The question is which of 9 crystals that contain bismuth has a minimum direct gap of 1.913 eV, within 0.050 eV. The minimum direct gap is calculated for one candidate at a time, with AM05 in Quantum ESPRESSO. The crystal structures had been relaxed beforehand with a different method, r2SCAN. The following table gives one known value per candidate, the mean atomic mass.

| candidate | structure | mean atomic mass (u) |
|---|---|---|
| K2SnBiAsS6 | P3 | 61 |
| Cs3Bi | Fm-3m | 152 |
| SrBiO3 | P2_1/c | 69 |
| Bi2O3 | P-3m1 | 93 |
| NaHfTiBiO6 | F-43m | 55 |
| CaAlBiO | P6_3mc | 73 |
| BiVO4 | I4_1/amd | 54 |
| AgHgBiS3 | Cc | 102 |
| LaSc2BiO6 | P4/mmm | 53 |

Among crystals that contain bismuth, a higher mean atomic mass mostly goes with a smaller minimum direct gap. Earlier results show this. We use it to choose the next candidate.

We start with AgHgBiS3. The calculation gives 1.325 eV. This is below the target. A lower mean atomic mass should help. CaAlBiO has a mean atomic mass of 73 u, and its result is 0.769 eV. CaAlBiO did not bring the value closer to the target. The rule of thumb fails in this case. So the mean atomic mass does not settle everything. We go on with the search. Since the result is too low, the next candidate has a lower mean atomic mass. It is LaSc2BiO6, whose mean atomic mass is 53 u. The calculation gives 1.918 eV. The value meets the target of 1.913 eV. The search ends with this crystal.